Calculations with PBE in VASP are used to search 12 crystals of space group Imm2 for a minimum direct gap of 0.553 eV, within 0.070 eV. One candidate is calculated at a time.

The candidates and their volume per atom, as obtained in earlier calculations, are listed in the table below.

| candidate | volume per atom (Å³) |
|---|---|
| LaScAl2O6 | 10.53 |
| Al3Ga2As2P3 | 21.91 |
| Y2Sc3Ga2N7 | 12.06 |
| SiC2 | 8.86 |
| Al3AsP2 | 21.70 |
| AlIn4AsP4 | 25.76 |
| Li3SnC2 | 17.24 |
| Zn3Cd4Se7 | 27.01 |
| Hf2SiGeO8 | 10.85 |
| KNa2AuO2 | 21.15 |
| Al6BAs6P | 21.72 |
| GaIn2P3 | 24.46 |

Earlier results for crystals of space group Imm2 show that those with a larger volume per atom mostly have a smaller minimum direct gap. This guides the choice of the next candidate.

Starting with Al3Ga2As2P3, the calculation yields a minimum direct gap of 1.628 eV.

Since the result exceeds the target, the next candidate should have a larger volume per atom. This is Zn3Cd4Se7 (27.01 Å³), which gives 0.602 eV.

This is the crystal in question, and no further candidates are examined.